### Setting the mean nearest-neighbour distance of AgAsSe2 (R-3m) by varying the pressure

Which pressure gives AgAsSe2 (R-3m) a mean nearest-neighbour distance of 2.7304 Å, within 0.0010 Å? We address this with r2SCAN+D3(BJ) calculations in the unnamed plane-wave code. Calculations are available only at 0, 0.5, 1, 1.5 and 2 GPa.

The first run, at 0 GPa, gives 2.7362 Å.

The current result is too high. It is known that pressure usually brings the atoms closer together. This points to 1 GPa, which yields 2.7257 Å.

We draw a straight line through the last two results. It reaches the target at about 0.55 GPa. At 0.5 GPa, the nearest option, we obtain 2.7309 Å.

It matches 2.7304 Å within the tolerance. The search ends after three runs.